The task here is to pick out, from 16 crystals that contain titanium, one with a shear modulus of 78.04 GPa to within 4.00 GPa. The shear modulus is calculated one crystal after another, using GFN1-xTB in tblite 0.8.0. The table lists the volume per atom of each candidate, known from previous calculations.

```
candidate   structure  volume per atom (Å³)
Ti3V2CN4         R-3m                  8.46
Ti3CN2           C2/c                  9.42
ZrTi2MoS8        C2/m                 19.86
Ti4CN3           C2/m                  9.36
Ti3SiC4         P-43m                 11.60
TiMoS4             Pm                 17.42
TiIn3N4         Pm-3m                 12.02
Ti3VC2N2           Cm                  8.95
Ti2C            Fd-3m                 12.71
HfTi5C3N3          Pm                  9.81
TiSi4C5         I-4m2                 11.30
TiSi3C4           R3m                 11.28
TiS2             Pa-3                 16.52
HfTiV2C2N2     P4/mmm                  9.41
HfTi5N6          P2/m                  9.28
Ti2MoSnS8        C2/m                 18.84
```

Past results on crystals that contain titanium point one way. A larger volume per atom usually comes with a lower shear modulus, and that helps decide what to try.

Starting with HfTi5C3N3, the calculated shear modulus is 118.98 GPa. The result is above the target, so the next candidate should have a larger volume per atom. Ti2C has 12.71 Å³ and comes out at 80.14 GPa. That is the one. Finished after two runs.